Out of 12 crystals that contain vanadium, which has a density of 5.75 g/cm³, within 0.20 g/cm³? I computed candidates one after another with BLYP in VASP.

The mean atomic mass is already known for each candidate:

```json
[
  {"candidate": "VMo7", "structure": "P4/mmm", "mean atomic mass (u)": 90},
  {"candidate": "V3Pt", "structure": "Pm-3n", "mean atomic mass (u)": 87},
  {"candidate": "VRu", "structure": "CsCl type", "mean atomic mass (u)": 76},
  {"candidate": "V2CrFe", "structure": "Heusler", "mean atomic mass (u)": 52},
  {"candidate": "V3Co", "structure": "Pm-3n", "mean atomic mass (u)": 53},
  {"candidate": "Zr3VC4", "structure": "Cmmm", "mean atomic mass (u)": 47},
  {"candidate": "VB", "structure": "Cmcm", "mean atomic mass (u)": 31},
  {"candidate": "VRh", "structure": "CsCl type", "mean atomic mass (u)": 77},
  {"candidate": "V2FeMo", "structure": "Heusler", "mean atomic mass (u)": 63},
  {"candidate": "V2AlC", "structure": "P6_3/mmc", "mean atomic mass (u)": 35},
  {"candidate": "V2FeW", "structure": "Heusler", "mean atomic mass (u)": 85},
  {"candidate": "V3Ir", "structure": "Pm-3n", "mean atomic mass (u)": 86}
]
```

Going by past results for crystals that contain vanadium, those with a higher mean atomic mass mostly show a higher density, and the candidate is chosen accordingly.

First up: V2CrFe, giving 7.03 g/cm³. Since the value is too high, the next candidate is V2AlC, whose mean atomic mass is lower (35 u). Result: 4.69 g/cm³. Joining the last two results by a straight line, the target falls at a mean atomic mass of about 43 u. Next is Zr3VC4, at 47 u: 6.20 g/cm³. Short answer: no hit. If the results so far and the search rule hold, the wanted crystal should have its mean atomic mass between 35 u and 47 u, and the untried candidates all lie outside that range. Closest result: Zr3VC4 with 6.20 g/cm³.